Task: find the biaxial strain in the (100) plane at which the minimum direct gap of Rb2Au2I5Cl (Cm) reaches 0.56 eV, within 0.02 eV. Calculations with r2SCAN in VASP answer this. Runs are possible only at -3, -2, -1 and 0 %.

Starting at 0 % yields 0.79 eV. Already at an end of the range, the first run gave a value that is too high. That leaves settings on one side only. Next is -2 %, which gives 0.60 eV.

That step moved toward the target, not far enough. A run at -3 % yields 0.51 eV. The search ends without a match. Between the neighbouring settings -3 % and -2 % the target of 0.56 eV is crossed, yet both results miss the tolerance. -2 % comes closest, at 0.60 eV. Linear interpolation puts the target near -2.4 %.